## Screening crystals of two elements by shear modulus

Target: a shear modulus of 150.24 GPa, within 6.00 GPa. Candidates: 13 crystals of two elements. Each is calculated in turn with PBE, using VASP 6.6.1.

From earlier calculations, the candidates have the following volumes per atom:

| candidate | structure | volume per atom (Å³) |
|---|---|---|
| InBi | wurtzite | 40.16 |
| Si7Sn | I-42m | 22.02 |
| BiSb | P2_1/m | 34.79 |
| ScIr3 | Cu3Au type | 15.35 |
| ZnSe | zinc blende | 23.63 |
| GaN | zinc blende | 11.77 |
| Sn3N4 | P6_3/m | 17.16 |
| SiC | R-3m | 11.09 |
| AuPd3 | Cu3Au type | 15.94 |
| TiB2 | P6/mmm | 8.57 |
| ZnS | P6_3mc | 20.19 |
| InMo | CsCl type | 18.22 |
| AlP | wurtzite | 20.86 |

Guide: among crystals of two elements, earlier results link a larger volume per atom with a lower shear modulus in most cases. The first candidate is GaN. Its shear modulus comes out as 103.27 GPa. Too low, so next a crystal with a smaller volume per atom: TiB2, at 8.57 Å³. It gives 256.41 GPa. Drawing a straight line through the last two results gives a volume per atom of about 10.79 Å³. The closest remaining crystal is SiC, at 11.09 Å³, with 161.39 GPa. After three runs, the search ends without a match. The results so far and the rule that guided the search put the wanted volume per atom between 11.09 Å³ and 11.77 Å³, but no untried candidate falls in that range. The closest result was that of SiC, at 161.39 GPa.